# Minimum direct gap of MoSeS (P6_3mc) as a function of biaxial strain in the (0001) plane

We sought the biaxial strain in the (0001) plane at which the minimum direct gap of MoSeS (P6_3mc) reaches 1.540 eV within 0.010 eV, using TASK calculations in GPAW. These calculations were performed on structures relaxed earlier with PBE+D3(BJ). Calculations are available only at the following settings: 0, +0.75, +1.5 and +2.25 %.

At 0 %, the calculation gives 1.777 eV. Since the initial calculation was performed at the extreme setting and already exceeded the target, the search could continue in one direction only. The setting +0.75 % was examined next and yielded 1.692 eV. A straight line through the last two runs reaches the target at about +2.09 %. The nearest available setting, +2.25 %, gives 1.533 eV. The result is within the tolerance, so no further runs were required.